Which crystal has a minimum direct gap of 0.8 eV, within 0.1 eV? There are 8 crystals that contain bismuth to choose from. We calculate the minimum direct gap for one at a time, with PBE+D3(BJ) in GPAW. Earlier calculations give the formation energy of each candidate. They are listed below.

```
candidate      structure  formation energy (eV/atom)
Sc2BiSbTe2Se4         Cm                      −0.943
AgBiSCl2            Cmcm                      −0.727
Bi3As5O12             P1                      −1.176
BiClO             P4/nmm                      −1.387
BiSb3Te2Se4           Pm                      −0.222
Cu2BiSbTe4        P2_1/m                      −0.043
BiSbI6              P312                      −0.739
Bi4Se5S               Pm                      −0.404
```

What do earlier results tell us? For crystals that contain bismuth, the minimum direct gap is mostly smaller when the formation energy is higher. We pick candidates with this in mind.

The first candidate is BiSbI6. Its minimum direct gap comes out as 1.9 eV.

We are too high. A crystal with a higher formation energy should help. BiSb3Te2Se4 has −0.222 eV/atom and gives 0.3 eV.

By a linear estimate, the target needs a formation energy of about −0.384 eV/atom. The nearest crystal left is Bi4Se5S, with −0.404 eV/atom. Its value is 0.3 eV.

The result lies below the target. So we turn to AgBiSCl2, which has a lower formation energy of −0.727 eV/atom. Its value is 1.1 eV.

Summary of the search. Lower bound on the formation energy: −0.727 eV/atom. Upper bound: −0.404 eV/atom. Both bounds follow from the results so far and the search rule. Untried candidates in this range: none. Closest result: AgBiSCl2, with 1.1 eV.